# Candidates for a given Fermi velocity among crystals that contain sulfur

The question addressed is which of 13 crystals that contain sulfur has a Fermi velocity of 3.15 ×10⁵ m/s, within 0.09 ×10⁵ m/s. The Fermi velocity is calculated one candidate at a time with LDA in FLEUR MaX-R8.1. Prior to these calculations, all structures were relaxed with rev-vdW-DF2.

The following table gives the mean atomic mass, already known, for each candidate.

| candidate | structure | mean atomic mass (u) |
|---|---|---|
| FeS | P4/nmm | 44 |
| CdSnS2 | P4mm | 74 |
| CrS2 | CdI2 type | 39 |
| Fe2SeS | P4mm | 56 |
| Ni2SeS | P4mm | 57 |
| Co2SeS | P4mm | 57 |
| Cu2SeS | P4mm | 60 |
| MnNiS2 | R3m | 44 |
| HgBiS2 | P3m1 | 118 |
| ReSeS | R3m | 99 |
| HgSnS2 | P4mm | 96 |
| NbS2 | R3m | 52 |
| PdS2 | CdI2 type | 57 |

Among crystals that contain sulfur, a higher mean atomic mass has mostly been found together with a higher Fermi velocity in earlier results. The choice of the next candidate is guided by this.

A first calculation was made for MnNiS2, giving 2.49 ×10⁵ m/s. Since the result was too low, NbS2 was chosen next for its higher mean atomic mass of 52 u. A value of 2.34 ×10⁵ m/s was obtained. Contrary to the rule of thumb, NbS2 gave a value further from the target, which shows that the mean atomic mass does not decide the matter alone. The search was then continued. To bring the result up, a candidate with a higher mean atomic mass is needed. The next calculation is for Cu2SeS, with a mean atomic mass of 60 u, and gives 4.04 ×10⁵ m/s. A linear estimate from the last two results places the target near a mean atomic mass of 56 u. The closest remaining candidate is Fe2SeS, at 56 u, for which 2.74 ×10⁵ m/s was obtained. The value is too low. The search moves to a higher mean atomic mass. For Ni2SeS, with 57 u, the result is 3.15 ×10⁵ m/s. This crystal is therefore taken to be the one sought, and the search is concluded after five runs.